The aim is to find, among 9 crystals that contain cadmium, a crystal with a band gap of 1.0 eV, to within 0.1 eV. Each candidate is calculated in turn with G0W0@r2SCAN in VASP. All calculations start from structures relaxed with PBEsol.

Each candidate's mean atomic mass is known in advance. The table gives it.

<table>
<tr><th>candidate</th><th>structure</th><th>mean atomic mass (u)</th></tr>
<tr><td>ZnBe3Cd2Te3Se3</td><td>P31m</td><td>78.1</td></tr>
<tr><td>Mg2Zn3CdS6</td><td>P31m</td><td>45.8</td></tr>
<tr><td>Be2Cd3Se4S</td><td>I-4m2</td><td>70.3</td></tr>
<tr><td>ZnCdTeSe</td><td>P3m1</td><td>96.1</td></tr>
<tr><td>MgZn3Cd2S6</td><td>P31m</td><td>53.1</td></tr>
<tr><td>BeCdTeSe</td><td>P3m1</td><td>82.0</td></tr>
<tr><td>CdS</td><td>wurtzite</td><td>72.2</td></tr>
<tr><td>CdZnS2</td><td>P3m1</td><td>60.5</td></tr>
<tr><td>CdPb3Te2Se2</td><td>R3m</td><td>143.4</td></tr>
</table>

Earlier results for crystals that contain cadmium show that those with a higher mean atomic mass mostly have a smaller band gap. I use this to guide the choice.

The first candidate is ZnCdTeSe, and its band gap comes out as 1.8 eV. Above the target, so the next candidate should have a higher mean atomic mass. CdPb3Te2Se2, at 143.4 u, gives 0.9 eV. That puts it within the tolerance of the target, so this is the crystal sought, found after two runs.